Calculations with VASP at the PBE level are employed to determine the biaxial strain in the (001) plane at which the density of Ca2CrO4 (I4/mmm) equals 3.986 g/cm³ within 0.010 g/cm³. Only the settings -1.5, 0, +1.5 and +3 % are accessible to the calculations, which restricts the comparison to these points.

A calculation at 0 % provides the starting value of 3.908 g/cm³. The result so far was too low, and since stretching a crystal usually lowers its density, the next run used -1.5 %, which gave 3.987 g/cm³. The result is therefore close enough to the target, and the search concluded after two runs.